**Which of the crystals of space group P6_3/mmc has the wanted maximum atomic spin moment**

Among 13 crystals of space group P6_3/mmc, I searched for a maximum atomic spin moment of 2.86 μB within 0.20 μB, running PBE+U in VASP for one candidate at a time. Earlier calculations give the following volumes per atom for the candidates:

| candidate | volume per atom (Å³) |
|---|---|
| Ba3V2FeO9 | 13.61 |
| Mn4GaFeO7 | 12.82 |
| Eu3Ni7BC | 14.14 |
| Ba3MnRu2O9 | 14.18 |
| CrGaNi2O5 | 11.08 |
| Rb3CoNi2F9 | 14.88 |
| Zn4GaFeO7 | 11.79 |
| EuIr9P5 | 16.60 |
| Mn2CuAgO4 | 12.68 |
| Zn2CrFeO5 | 11.61 |
| Rb3Mn2ZnF9 | 16.17 |
| Zn4InFeO7 | 12.46 |
| AlInNi2O5 | 11.49 |

In crystals of space group P6_3/mmc, the volume per atom and maximum atomic spin moment have mostly moved together in earlier results: a larger volume per atom, a larger maximum atomic spin moment. That is used to pick the next candidate. Starting with EuIr9P5, the maximum atomic spin moment comes out as 6.73 μB. The result is too high. Zn2CrFeO5, whose volume per atom is 11.61 Å³ and so smaller, gives 4.32 μB. Too high. Moving to a smaller volume per atom, I ran CrGaNi2O5 (volume per atom 11.08 Å³) and got 3.02 μB. That is close enough to 2.86 μB to be within the tolerance, so this crystal is the one sought.